Minimum direct gap of Mg6ZnCdO8 (P2/m) as a function of biaxial strain in the (010) plane

At which biaxial strain in the (010) plane does the minimum direct gap of Mg6ZnCdO8 (P2/m) come to 2.686 eV, within 0.007 eV? Calculations with vdW-DF-C09 in SIESTA are used to answer this. Results can be obtained for 0, +0.5, +1 and +1.5 %, and for no setting in between or beyond.

The initial run is at 0 %. It gives 2.703 eV. The first run used the setting at one end of the range. Its value was too high. Only settings on one side are left, so +0.5 % is next. It gives 2.666 eV. The results for 0 % and +0.5 % enclose 2.686 eV, yet both fall outside the tolerance, and these two settings are neighbours. The best available result is therefore 2.703 eV, from 0 %. On a straight line between the two, the target is reached at about +0.23 %.